For K (bcc), the pressure is varied until the mean nearest-neighbour distance comes within 0.04 Å of 3.80 Å, with each setting calculated in VASP 6.6.1 at the r2SCAN+rVV10 level. Runs are restricted to the settings 0, 2, 4 and 6 GPa.

The first run is made at 0 GPa and gives 4.59 Å. The next setting is 2 GPa, since the value so far is too high and pressure usually brings the atoms closer together. The run with 2 GPa returns 4.14 Å. The last two runs are joined by a straight line, which meets the target at roughly 3.5 GPa. A run at 4 GPa, the nearest available setting, yields 3.93 Å. A linear estimate places the target at about 5.2 GPa. Since 6 GPa is the nearest setting available, the next run is made there, with a result of 3.79 Å. Since 3.79 Å, obtained at 6 GPa, is within the accepted tolerance, 6 GPa is taken as the result of the search.